For Mg2ZnCdO4 (R-3m), the aim is to find the pressure at which the isotopically pure lattice thermal conductivity at 300 K comes to 10.73 W/(m K) within 0.40 W/(m K). Calculations with r2SCAN, carried out in VASP, settle the matter. The calculations, however, can be carried out only at the settings 0, 5, 10 and 15 GPa, and the answer must therefore be sought among these values.

We begin at 0 GPa, where the calculation gives 8.33 W/(m K). The search began at an end of the available settings, where the result proved too low. With every remaining option on the opposite side, the natural next step was 5 GPa, and it produced 10.74 W/(m K).

The result falls within the tolerance of the target, and the search is complete after two runs. An interpolation between the runs places the point of exactly 10.73 W/(m K) at about 4.98 GPa.